**Finding a crystal with a given elastic constant C11 among crystals of the CdI2 type**

The question was which of 8 crystals of the CdI2 type came to an elastic constant C11 of 221.9 GPa, within 5.0 GPa. Candidates were calculated one after the other with LDA in SIESTA 5.4.2.

The table below records the mean nearest-neighbour distance of the candidates, taken from earlier calculations.

```json
[
  {"candidate": "MgCl2", "mean nearest-neighbour distance (Å)": 2.49},
  {"candidate": "TaS2", "mean nearest-neighbour distance (Å)": 2.44},
  {"candidate": "WS2", "mean nearest-neighbour distance (Å)": 2.41},
  {"candidate": "PtSe2", "mean nearest-neighbour distance (Å)": 2.53},
  {"candidate": "MgBr2", "mean nearest-neighbour distance (Å)": 2.66},
  {"candidate": "HfTe2", "mean nearest-neighbour distance (Å)": 2.84},
  {"candidate": "MgI2", "mean nearest-neighbour distance (Å)": 2.90},
  {"candidate": "NaGe2", "mean nearest-neighbour distance (Å)": 2.67}
]
```

Among crystals of the CdI2 type, a larger mean nearest-neighbour distance had mostly gone with a lower elastic constant C11 in earlier results. The search was steered by this.

First candidate: HfTe2. Its elastic constant C11 came out as 88.1 GPa.

Since the value was too low, the next candidate needed a smaller mean nearest-neighbour distance. MgCl2, at 2.49 Å, was run and gave 77.4 GPa.

Contrary to the guide, MgCl2 gave a result further from the target, which showed that the mean nearest-neighbour distance was not all that counted. Search continued. To bring the value up toward the target, a smaller mean nearest-neighbour distance was tried: WS2, at 2.41 Å, which gave 219.8 GPa.

The value fell within the tolerance, so the search ended with this crystal.